To find which of 12 films that contain silicon has an electron affinity of 3.516 eV within 0.100 eV, I calculated the candidates one by one using Quantum ESPRESSO at the PBEsol level. The table below lists the band gap of each candidate, taken from earlier calculations.

```
candidate           crystal structure                    film  band gap (eV)
CaLi2SiO4(100)                  I-42m                  12.6 Å          3.937
Si2Sn(100)                   I4_1/amd         8.2 Å, H-capped          0.636
NbSi3C4(11-20)                   P3m1                   6.3 Å          0.292
MgSiN2(100)                    Pna2_1                   7.9 Å          2.215
Y2HfSiO7(010)                      Cm                   4.6 Å          3.238
Zr3Si3N6Cl2F4(010)                  –  7 Å, Cl at the surface          2.745
Si2Ge5C(11-20)                   P3m1                   7.5 Å          0.412
SiC(10-10)                   wurtzite         5.3 Å, H-capped          3.275
SiGe2Sn(11-20)                   P3m1         6.2 Å, H-capped          1.811
Si3Ge(100)                       Fmm2         5.8 Å, H-capped          1.581
ZnSi2SnO6(001)                   C2/c                   7.7 Å          2.850
CdSiN2(11-20)                     R3m                   6.3 Å          0.737
```

The choice was guided by earlier results for films that contain silicon, in which a larger band gap mostly came with a smaller electron affinity.

A first calculation for CdSiN2(11-20) gave 4.587 eV. With the result too high, a larger band gap was called for, and MgSiN2(100) (2.215 eV) came next, giving 2.637 eV. A straight line through the last two results put the target at a band gap of about 1.549 eV. Of the remaining candidates, Si3Ge(100) came nearest (1.581 eV) and gave 3.495 eV. This crystal is the one that was sought, and the search ended after three runs.